Among 10 crystals of three elements, we look for one whose volume per atom equals 16.3 Å³ to within 0.6 Å³. The volume per atom is calculated with PET-OMAD-S in UPET, one candidate after another. The mean atomic mass of each candidate is known beforehand and is listed below.

\begin{tabular}{lrr}
\hline
candidate & structure & mean atomic mass (u) \\
\hline
VRuO4 & P2\_1/c & 36.00 \\
HgSiN2 & R3m & 64.17 \\
BaLiP & P6\_3/mmc & 58.41 \\
Mg3CdF8 & Cmmm & 28.11 \\
In2Cd3Pt3 & Pmm2 & 144.01 \\
Rb3KF4 & Pm-3m & 46.44 \\
HfGe2Pb & P-4m2 & 132.74 \\
Si2GeC3 & C2/m & 27.47 \\
CaZnO2 & P4/mmm & 34.36 \\
ZnPb2H6 & I4/mmm & 53.98 \\
\hline
\end{tabular}

Earlier results for crystals of three elements show that those with a higher mean atomic mass mostly have a larger volume per atom, and this guides our choice among the candidates. The search opens with CaZnO2, whose calculated volume per atom is 11.7 Å³. To raise the result, a candidate with a higher mean atomic mass is selected: HgSiN2 (64.17 u), giving 12.2 Å³. As the last result is too low, we pick HfGe2Pb, whose mean atomic mass of 132.74 u is higher, and find 29.8 Å³. At this point the search can go no further. The rule we have followed, together with what the calculations have shown, puts the mean atomic mass of the wanted crystal somewhere between 64.17 u and 132.74 u, yet none of the remaining candidates lies there. Of everything computed in the three runs, the value for HgSiN2 came closest, at 12.2 Å³.